## Tuning the maximum zone-centre phonon frequency without LO shift of Ag2Ge2O3 (R-3m) by pressure

Calculations with PBEsol in VASP were used to determine at which pressure the maximum zone-centre phonon frequency without LO shift of Ag2Ge2O3 (R-3m) came to 682 cm⁻¹, within 3 cm⁻¹. Runs were possible at 0, 1.5, 3, 4.5 and 6 GPa and at no intermediate or further settings.

At 1.5 GPa, the first run gave 656 cm⁻¹. The value was too low. Since one run alone did not show which way to go, a second run followed at 4.5 GPa, giving 682 cm⁻¹. The result lay within the tolerance of the target, so the search for 682 cm⁻¹ was complete after two runs.